At which pressure does the transverse speed of sound of AlPt (P2_13) reach 2.36 km/s, within 0.01 km/s? This is answered here by calculations with PET-OMAD-S in UPET. The runs were limited to 0, 2.5, 5 and 7.5 GPa, and any answer has to be chosen from among these settings.

A first calculation at 7.5 GPa yields 2.49 km/s.

The search began at one boundary of the settings, where the value proved too high. Moving to the only side left, it tries 5 GPa and finds 2.45 km/s.

Drawing a straight line through the last two points gives about −0.6 GPa for the target. The nearest setting we can use is 0 GPa. It gives 2.36 km/s.

This is within the tolerance, so the search ends here.